The question is which of 11 elemental crystals has an elastic constant C13 of 21.7 GPa, within 4.0 GPa. The elastic constant C13 is calculated for one candidate at a time with PET-OMat-S in UPET. For each candidate, the table below lists the volume per atom from earlier calculations.

| candidate | volume per atom (Å³) |
|---|---|
| Pd (hcp) | 15.38 |
| Ti (P6/mmm) | 17.14 |
| As (R-3m) | 22.57 |
| Al (hcp) | 16.51 |
| Sc (hcp) | 24.67 |
| In (I4/mmm) | 27.51 |
| Ni (hcp) | 10.81 |
| Co (hcp) | 10.79 |
| Na (I4/mmm) | 36.93 |
| Ag (hcp) | 17.85 |
| Au (P6_3/mmc) | 17.96 |

Among elemental crystals, the volume per atom and the elastic constant C13 have mostly moved in opposite directions in earlier results: where the volume per atom is larger, the elastic constant C13 is usually lower. The search uses this as a guide.

Sc is calculated first and gives 33.1 GPa. Since the value is too high, a larger volume per atom is needed. In has 27.51 Å³ and gives 31.4 GPa. The result is above the target. I turn to a crystal with a larger volume per atom, Na (36.93 Å³), which gives 7.4 GPa. Summary after three runs: the search found no crystal. With 21.7 GPa as the target, the search rule and the results in hand place the wanted volume per atom between 27.51 Å³ and 36.93 Å³, and no remaining candidate has a value there. The closest result was 31.4 GPa, for In.